Screening crystals that contain arsenic for a target volume per atom

Among 10 crystals that contain arsenic, one with a volume per atom of 25.9 Å³, within 0.4 Å³, is sought. Calculations with PBE in VASP are run one candidate at a time.

All candidates have a known mean atomic mass. The table gives these values.

<table>
<tr><th>candidate</th><th>mean atomic mass (u)</th></tr>
<tr><td>BAs2 (P4/mmm)</td><td>54</td></tr>
<tr><td>InAs (P4_322)</td><td>95</td></tr>
<tr><td>TaAs (P6/mmm)</td><td>128</td></tr>
<tr><td>Sn3As (P6_3/mmc)</td><td>108</td></tr>
<tr><td>AlB3As4 (P3m1)</td><td>45</td></tr>
<tr><td>As2Se (P6_3/mmc)</td><td>76</td></tr>
<tr><td>GaAs2 (P-3m1)</td><td>73</td></tr>
<tr><td>Cs2ZnAs2 (P-3m1)</td><td>96</td></tr>
<tr><td>Al5InAs6 (P3m1)</td><td>58</td></tr>
<tr><td>BAs (I-4m2)</td><td>43</td></tr>
</table>

For crystals that contain arsenic, earlier results link the mean atomic mass and the volume per atom. A higher mean atomic mass mostly means a larger volume per atom. The choice of candidates follows this rule.

GaAs2 is the first candidate. It gives 24.7 Å³. This is under the target. Next is As2Se, with a higher mean atomic mass of 76 u. The result is 21.8 Å³. This goes against the rule of thumb. As2Se moved the result away from the target, so other factors besides the mean atomic mass matter. The search continues. Since the value is too low, we move to a higher mean atomic mass. The candidate is InAs (95 u), which gives 24.0 Å³. A straight line through the last two results puts the target at a mean atomic mass of about 111 u. Of the candidates left, Sn3As comes nearest, with 108 u. It gives 25.7 Å³. The value fits the target within the tolerance. The search ends after four runs.